This section looks for the pressure at which CdCu2SnO4 (P-3m1) has a mean nearest-neighbour distance of 1.905 Å. A deviation of 0.003 Å is allowed. The calculations use PET-OMat-S in UPET 0.3.1. Results can be computed for 0, 4, 8 and 16 GPa, but not for any other setting.

The search begins at 8 GPa. Here the result is 1.892 Å. So far the result is too low. Since pressure usually brings the atoms closer together, the next setting should be 0 GPa. The run with 0 GPa gives 1.921 Å. A linear estimate from the last two runs puts the target near 4.4 GPa. The closest setting I can use is 4 GPa. The result there is 1.905 Å. The result matches 1.905 Å within the tolerance. So the search stops after three runs.